The aim is to find which of 10 crystals of space group C2 has a minimum direct gap of 1.08 eV within 0.05 eV. Calculations with PBE+D3(BJ) in VASP treat the candidates one after the other. We list the known mean atomic mass of the candidates below.

```
candidate	mean atomic mass (u)
Sb4S3O3	63.1
ZrTiI8	115.4
P4S3O3	26.8
Bi4S3O3	98.0
ZnHg2Se3	117.2
KLiH2O2	13.3
SeS	55.5
SeS2	47.7
AlB5P3N3	18.0
As4S3O3	44.4
```

The choice of candidates follows a trend seen in earlier results for crystals of space group C2. In these, a higher mean atomic mass usually comes with a smaller minimum direct gap.

SeS comes first, with a calculated minimum direct gap of 1.32 eV.

This is too high, so we turn to a crystal with a higher mean atomic mass: Sb4S3O3, with a mean atomic mass of 63.1 u, gives 1.83 eV.

With Sb4S3O3, the value moves the wrong way, which shows that factors besides the mean atomic mass matter. We proceed with further candidates. Since the result is too high, the next candidate has a higher mean atomic mass. Bi4S3O3 (98.0 u) gives 1.20 eV.

From a straight line through the two most recent results, the target corresponds to a mean atomic mass of about 104.6 u. The closest remaining crystal is ZrTiI8 (115.4 u), with a result of 1.06 eV.

The crystal thus meets the target of 1.08 eV, and no further candidate is needed.